## A crystal with a given Young's modulus among crystals of space group I4/m that contain platinum

Task: find which of 8 crystals of space group I4/m that contain platinum has a Young's modulus of 204.02 GPa within 4.00 GPa, calculating the Young's modulus with EAM in LAMMPS 22 Jul 2025 for one candidate at a time.

From earlier calculations, the candidates have the following mean nearest-neighbour distances.

```
candidate  mean nearest-neighbour distance (Å)
Ni2CuPt12                                2.681
AlPt4                                    2.767
TaPt4                                    2.776
Pt4W                                     2.789
Al4Pt                                    2.794
Ta8Ni3Pt                                 2.560
Co2NiPt12                                2.682
CoNi2Pt12                                2.681
```

For crystals of space group I4/m that contain platinum, earlier results link a larger mean nearest-neighbour distance mostly to a lower Young's modulus. The next candidate is picked accordingly.

1. Al4Pt comes first and yields 123.57 GPa.
2. Too low, hence Ni2CuPt12, with mean nearest-neighbour distance 2.681 Å, which is smaller. It gives 201.14 GPa.

This is the crystal sought. The search took two runs.